A target maximum zone-centre phonon frequency without LO shift among crystals of space group P-43m

The search covers 9 crystals of space group P-43m. For each candidate, GPAW 26.7.0 calculates the maximum zone-centre phonon frequency without LO shift with PBEsol. The target is 279.52 cm⁻¹, with a tolerance of 10.00 cm⁻¹.

For each candidate, the volume per atom is already known from earlier calculations. The table shows these values.

```
candidate  volume per atom (Å³)
Zn4TeSe3                   23.7
TaCu3Te4                   25.2
VCu3Te4                    24.4
Zn3CdO4                    12.7
Mg3Ag2Se4                  24.8
VCu3S4                     19.0
Al3SbAs4                   25.1
VCu3Se4                    21.1
Ag4SO                      20.9
```

For crystals of space group P-43m, earlier results show a trend. Where the volume per atom is larger, the maximum zone-centre phonon frequency without LO shift is mostly lower. The choice of candidates follows this trend. The search begins with Zn3CdO4, which gives a maximum zone-centre phonon frequency without LO shift of 511.88 cm⁻¹. The target is lower than this result. The next choice is Ag4SO, whose volume per atom is larger, at 20.9 Å³. It gives 513.14 cm⁻¹. For Ag4SO, the value went the wrong way. The volume per atom alone does not determine the result. The search goes on. Since the value is too high, the next crystal needs a larger volume per atom. TaCu3Te4 has a volume per atom of 25.2 Å³. Its calculated value is 225.13 cm⁻¹. The last two results define a straight line in volume per atom. This line meets the target near 24.4 Å³. VCu3Te4 is nearest to that, at 24.4 Å³, and gives 288.32 cm⁻¹. This crystal is the one that was looked for. The search ends here.